Finding the pressure that gives ZrO2 (fluorite) a target density

At what pressure does the density of ZrO2 (fluorite) reach 6.247 g/cm³, within 0.010 g/cm³? We answer this with PBE calculations in VASP 6.6.1. Only 0, 3, 6 and 9 GPa can be used as settings for the runs.

We started at 0 GPa, which gives 6.104 g/cm³. Pressure raises the density, as is well established. With the value too low, the search moves to 3 GPa and obtains 6.180 g/cm³.

Drawing a straight line through the last two results suggests about 5.6 GPa. The nearest setting we can use is 6 GPa, giving 6.254 g/cm³. Close enough to 6.247 g/cm³, so the search is complete.

For reference, the table below gives every run in the order it was made.

| pressure (GPa) | density (g/cm³) |
|---|---|
| 0 | 6.104 |
| 3 | 6.180 |
| 6 | 6.254 |